I wanted to find, among 13 crystals of three elements, one with a density of 7.593 g/cm³ give or take 0.200 g/cm³. Each candidate was calculated in turn with PBEsol in VASP. These are the candidates and their mean atomic mass, which I already had.

\begin{tabular}{lr}
\hline
candidate & mean atomic mass (u) \\
\hline
SrCuSb (P6\_3/mmc) & 91 \\
CeHgSn (P6\_3mc) & 153 \\
CrRuB8 (P2/m) & 24 \\
MgHgO2 (R3m) & 64 \\
SrGa2Ag3 (P6/mmm) & 92 \\
Mg3PCl3 (Pm-3m) & 30 \\
LiPF4 (P-43m) & 19 \\
ScAl2N3 (Immm) & 23 \\
FeBO3 (R-3c) & 23 \\
TiPdSi4 (Amm2) & 44 \\
Zr3NbC4 (Pm-3m) & 52 \\
MnCdS2 (P3m1) & 58 \\
ZnCd5S6 (R3) & 68 \\
\hline
\end{tabular}

Earlier results for crystals of three elements suggest that the density is mostly higher when the mean atomic mass is higher. That guided my choice.

The first candidate is CrRuB8, and its density comes out as 5.192 g/cm³.

The value is too low, so ZnCd5S6 is tried next for its higher mean atomic mass of 68 u. It gives 4.771 g/cm³.

That result for ZnCd5S6 goes against the trend, so the mean atomic mass alone doesn't decide it. I continued from this point. To bring the value up, SrGa2Ag3 is chosen for its higher mean atomic mass (92 u). Result: 7.530 g/cm³.

So this crystal is the answer, after three runs.